# Finding the biaxial strain in the (10-10) plane that gives Al2SbP (R3m) the wanted volume per atom

The question here is at which biaxial strain in the (10-10) plane the volume per atom of Al2SbP (R3m) reaches 24.159 Å³, within 0.020 Å³. We answer it with PBEsol calculations in VASP 6.6.1. Runs can only be done at the following settings: -1.5, -1, -0.5 and 0 %.

The first result, at 0 %, is 24.625 Å³.

So far the result is too high. The physics helps here: stretching a crystal usually gives it more volume. Following that, we go to -1 %, which gives 24.306 Å³.

The last two runs, joined by a straight line, point to about -1.46 %. So we take -1.5 %, the closest available setting, which gives 24.148 Å³.

This is close enough to the target of 24.159 Å³, which ends the search after three runs.

Every run from the steps above, in order:

\begin{tabular}{lr}
\hline
strain (\%) & volume per atom (Å³) \\
\hline
0 & 24.625 \\
-1 & 24.306 \\
-1.5 & 24.148 \\
\hline
\end{tabular}